# Searching among sheets that contain tungsten for a crystal with a chosen work function

Which of 8 sheets that contain tungsten has a work function of 5.39 eV, to within 0.02 eV? The work function is calculated for one candidate after another with WC in GPAW 26.7.0.

From earlier calculations, mean nearest-neighbour distance is already known for each candidate:

| candidate | mean nearest-neighbour distance (Å) |
|---|---|
| TiWSe4 | 2.529 |
| VWSe4 | 2.491 |
| WSnSe4 | 2.569 |
| TiWTe2Se2 | 2.580 |
| TiWTe4 | 2.727 |
| NbWSe4 | 2.541 |
| WMoTe4 | 2.725 |
| TaWSe4 | 2.545 |

Guiding the choice is a rule from earlier results for sheets that contain tungsten: as mean nearest-neighbour distance rises, work function mostly falls. For the first candidate, TiWTe4, the work function comes out at 5.01 eV. Too low. Next is TiWTe2Se2, whose mean nearest-neighbour distance of 2.580 Å is smaller, with a result of 4.96 eV. The result for TiWTe2Se2 moved away from the target, against the rule of thumb, so mean nearest-neighbour distance is not all that counts. The search goes on. Since the result is too low, VWSe4 is chosen next for its smaller mean nearest-neighbour distance of 2.491 Å, and it gives 5.38 eV. That matches 5.39 eV closely enough, so the search stops after three runs.